The question is which biaxial strain in the (11-20) plane brings the strain normal to the plane of Al2SbAs (R3m) to -0.6 %, within 0.1 %. Calculations with PBE in VASP answer it. The available settings are -2, -1, +1 and +2 %. No others can be run.

First setting: -1 %. Result: 0.6 %. The value so far is too high. It is known that a crystal that is stretched in a plane usually gets thinner across it. This points to +2 %. The run there gave -1.1 %. Fitting a straight line to the last two points puts the target at about +1.1 %. The run at +1 %, the nearest option, gives -0.6 %. This is within the tolerance. The search ends.